# On the share of Se replaced by S required for a chosen mean nearest-neighbour distance in Cd4TeSe3 (Cm)

The task is to determine the share of Se replaced by S that brings the mean nearest-neighbour distance of Cd4TeSe3 (Cm) to 2.56 Å ± 0.01 Å, by calculations with PBEsol in VASP. Runs can be performed at 0, 33.3, 66.7 and 100 % and at no other settings.

Run one is made at 33.3 % and gives 2.61 Å. This is too high, and one run does not show which direction to take. A second run at 0 % gives 2.66 Å. A straight line through the last two runs reaches the target at about 67 %. The nearest available setting is 66.7 %, which gives 2.58 Å. Since the last change fell short of the target, the search goes further, to 100 %. It yields 2.56 Å. The target was 2.56 Å. This result is within the tolerance, so no further run is needed.